Search among crystals that contain phosphorus for a specified transverse speed of sound

This section describes a search among 12 crystals that contain phosphorus for a transverse speed of sound of 4.542 km/s (tolerance 0.080 km/s). Candidates were calculated sequentially with PET-OMAD-S in UPET. Each candidate's mean nearest-neighbour distance is already known from earlier calculations, and the values are tabulated as follows.

| candidate | mean nearest-neighbour distance (Å) |
|---|---|
| BPS4 (I-4) | 1.94 |
| Ga3InBiSb2P (Cm) | 2.54 |
| Lu3ZrP4 (Pm-3m) | 2.69 |
| TaNbWP3 (Cm) | 2.47 |
| Ga6As5P (P3m1) | 2.42 |
| Al4Sb2AsP (Cm) | 2.47 |
| TaNbSbPS2 (Cm) | 2.48 |
| Al8AsP7 (R3m) | 2.37 |
| LiAlPI (R3m) | 2.41 |
| Al5In3Sb2As2P4 (Cm) | 2.46 |
| AlB2AsP2 (I-4m2) | 2.08 |
| Zn2Sn2SbP3 (C2) | 2.43 |

For crystals that contain phosphorus, earlier calculations indicate that the transverse speed of sound is mostly lower where the mean nearest-neighbour distance is larger. This relation informed the order in which candidates were examined.

1. For TaNbSbPS2, taken first, the result is 2.678 km/s.
2. The value lies below the target. The next candidate, AlB2AsP2, has a smaller mean nearest-neighbour distance of 2.08 Å and yields 4.595 km/s.

This crystal is therefore the one sought, and the search ends here.